This entry records the search for a crystal, among 11 crystals that contain tin, with a volume per atom of 13.85 Å³, within 0.50 Å³. The volume per atom is calculated with PBE+U in VASP, one candidate at a time.

The values of the mean atomic mass, known beforehand for all candidates, are given in the table below.

```
candidate             mean atomic mass (u)
Ni4SnO8 (R-3m)                          37
Eu2SnO4 (P4_2/ncm)                      70
EuPd2Sn2 (P4/nmm)                      120
YCrSnO5 (P-1)                           42
Gd6Ga8Rh7Sn8 (Fm-3m)                   109
Mn2SnO4 (Imma)                          42
Rb2MnSnO3 (Pnma)                        56
VSnOF5 (C2/m)                           35
V3In2SnO8 (Cc)                          45
Gd12Mn6Sn (Im-3)                       123
GdY2Zn4Sn4 (Immm)                       97
```

In earlier results for crystals that contain tin, those with a higher mean atomic mass have, for the most part, a larger volume per atom. The selection of candidates takes this into account.

For the first candidate, EuPd2Sn2, the calculation yields 23.61 Å³.

That is too high, so the next candidate has a lower mean atomic mass: Rb2MnSnO3, at 56 u. It gives 24.46 Å³.

Contrary to expectation, Rb2MnSnO3 gives a value further from the target. The mean atomic mass is evidently not the only factor, and the search proceeds. With the value too high, VSnOF5 is chosen next for its lower mean atomic mass of 35 u. The calculation returns 13.82 Å³.

The result is within the tolerance, and the search ends with this crystal.